At which biaxial strain in the (10-10) plane does the maximum zone-centre phonon frequency without LO shift of ZnSe (wurtzite) come to 219.1 cm⁻¹, within 1.0 cm⁻¹? Calculations with PBE in GPAW 26.7.0 answer the question. The data set contains runs at -2.4, -1.2, 0, +1.2 and +2.4 % only.

We start at 0 % and obtain 203.1 cm⁻¹. Too low, but one run leaves the direction unknown. We therefore run at -1.2 %, which yields 211.5 cm⁻¹. A straight line through the last two runs reaches the target at about -2.3 %. The nearest available setting is -2.4 %, which gives 219.6 cm⁻¹. The target, 219.1 cm⁻¹, is reached within the tolerance, and the search stops.

The following table records all runs from this section in the order they ran.

| strain (%) | max. phonon at Γ, no LO shift (cm⁻¹) |
|---|---|
| 0 | 203.1 |
| -1.2 | 211.5 |
| -2.4 | 219.6 |